Here I determine the biaxial strain in its plane at which Si2AsP (single layer) reaches a minimum direct gap of 1.776 eV, within 0.009 eV, by calculation with PBE in VASP 6.6.1. Runs are only possible at 0, +1, +2 and +4 %.

Starting at 0 %, I get 1.803 eV. Starting from the extreme setting gave a value that is too high, so I move inward to +2 %. The result is 1.659 eV. Between 0 % and +2 % the result passes the target, so my next run is at +1 %. It yields 1.756 eV. The results for 0 % and +1 % lie on either side of the target of 1.776 eV, and there is no setting between them. Neither is within the tolerance. The closer one is +1 %, with 1.756 eV. By linear interpolation the target corresponds to about +0.6 %.